**Selecting from crystals of space group P3m1 by transverse speed of sound**

We search 10 crystals of space group P3m1 for a transverse speed of sound of 3.5 km/s. The tolerance is 0.1 km/s. Candidates are calculated one after the other with LDA in CP2K. The table lists the mean atomic mass of each candidate, which is already known.

| candidate | mean atomic mass (u) |
|---|---|
| Al2InSbAs2 | 73.40 |
| Al2AsP | 39.96 |
| Cd2HgTe3 | 134.70 |
| AlIn2Sb2As | 95.84 |
| GaAlAs2 | 61.64 |
| SiSnC2 | 42.70 |
| Al4As3P | 45.46 |
| GeSn2C | 80.52 |
| Cd2HgSeS2 | 94.75 |
| Cd2Hg2SeS3 | 100.14 |

Earlier results for crystals of space group P3m1 show that a higher mean atomic mass mostly goes with a lower transverse speed of sound. This guides the choice.

The search begins with SiSnC2, which gives 4.9 km/s. This is too high, so a crystal with a higher mean atomic mass is next: GeSn2C, with 80.52 u. It gives 2.6 km/s. A straight line gives about 65.72 u for the mean atomic mass. Among the remaining crystals, GaAlAs2 (61.64 u) is nearest. The result is 3.1 km/s. By a straight line through the last two points, the target lies near a mean atomic mass of 46.54 u. We take Al4As3P, with 45.46 u, and obtain 3.5 km/s. This crystal is the one sought, and the search stops.